The aim is to find the biaxial strain in its plane at which the maximum zone-centre phonon frequency without LO shift of CdIBr (single layer) comes to 165.6 cm⁻¹, within 0.5 cm⁻¹. Calculations with PBEsol in GPAW are used for this. Runs may be made at -0.8, 0, +0.8 and +1.6 %. No other settings are possible.

The first run, at 0 %, gives 162.5 cm⁻¹. Since the result lies below the target and the direction is not yet known, a second run is made at +0.8 %, giving 159.4 cm⁻¹.

From a straight line through the last two points, about −0.80 % is expected to meet the target. The nearest setting is −0.8 %, and it gives 165.7 cm⁻¹. This is within the tolerance, and the search ends here.